We look for a crystal among 12 crystals of three elements whose maximum zone-centre phonon frequency without LO shift is 175.95 cm⁻¹, to within 30.00 cm⁻¹. Candidates are calculated one by one with SevenNet-l3i5 in SevenNet 0.13.0.

The table below gives the mean atomic mass of every candidate, which is known beforehand.

| candidate | structure | mean atomic mass (u) |
|---|---|---|
| BaTiO3 | Amm2 | 46.6 |
| Mg3ZnSe4 | P4/mmm | 56.8 |
| TiCo4Mo | F-43m | 63.3 |
| Al3Cu2Rh | Fmm2 | 51.8 |
| AlCoAg | half-Heusler | 64.6 |
| AlInTe2 | R-3m | 99.3 |
| Sc2ZnPb | P4/mmm | 90.6 |
| Ni2ReSn | Heusler | 105.6 |
| GaIn4As5 | R3m | 90.4 |
| Y4SiO8 | C2/m | 39.4 |
| HfSO5 | Pnma | 41.5 |
| SnClF | P4/nmm | 57.7 |

Earlier results for crystals of three elements show that those with a higher mean atomic mass mostly have a lower maximum zone-centre phonon frequency without LO shift. This guides the choice of the next candidate. The first candidate is AlInTe2, whose maximum zone-centre phonon frequency without LO shift comes out at 214.75 cm⁻¹. Since the result exceeds the target, the next choice is Ni2ReSn, whose mean atomic mass of 105.6 u is higher. It yields 178.43 cm⁻¹. That matches the target of 175.95 cm⁻¹, so this crystal is the one sought.